The target was a density of states at the Fermi level of 0.62 states/eV per atom, within 0.02 states/eV per atom, and the candidates were 10 crystals of four elements. I calculated them one at a time with AM05 in VASP 6.6.1. I used structures that had been relaxed beforehand with PBE.

The table below gives the known mean atomic mass of each candidate.

```
candidate	structure	mean atomic mass (u)
Mn6InAuC2	P4/mmm	66.5
InTlCo2Cu2	P-6m2	94.0
AlInCo2Cu2	P-6m2	64.5
YCd4PO4	P4/mmm	63.4
Mn6AlAuC2	P4/mmm	57.8
Ba2MnSnO6	P4/mmm	54.4
GaInCo2Cu2	P-6m2	71.6
Ba2ZrMnO6	P4/mmm	51.7
Mn6GaAuC2	P4/mmm	62.0
Ba2TiMnO6	P4/mmm	47.3
```

Earlier results for crystals of four elements showed that those with a higher mean atomic mass mostly had a higher density of states at the Fermi level, so I used that to guide the choice.

My first pick was GaInCo2Cu2, with a result of 0.69 states/eV per atom. Since the value was too high, I went for Mn6InAuC2, with a lower mean atomic mass of 66.5 u. It came out at 0.72 states/eV per atom. The step to Mn6InAuC2 led away from the target, against expectation, so the mean atomic mass did not tell the whole story. The search continued. Since the value was too high, I went for Mn6GaAuC2, with a lower mean atomic mass of 62.0 u. It came out at 0.62 states/eV per atom. That was within the tolerance of the target, so this crystal was the one I was looking for.